## Which biaxial strain in the (010) plane brings the strain normal to the plane of Ga2O3 (C2/m) to its target value

For Ga2O3 (C2/m) we set out to find the biaxial strain in the (010) plane at which its strain normal to the plane reaches 0.89 %, within 0.09 %, by calculation with MACE-MPA-0 in MACE. Only the settings -1.5, -0.75, +0.75 and +1.5 % were available for runs, and no values between them have been computed.

At -0.75 %, the first calculation returned 0.44 %. The value obtained so far was too low, and since a crystal that is stretched in a plane usually gets thinner across it, the search moved to -1.5 %, which gave 0.91 %.

The result matches the target of 0.89 % within the tolerance, and with two runs made the search was finished. The runs suggest, by interpolation, that the precise value of 0.89 % would be obtained at around -1.468 %.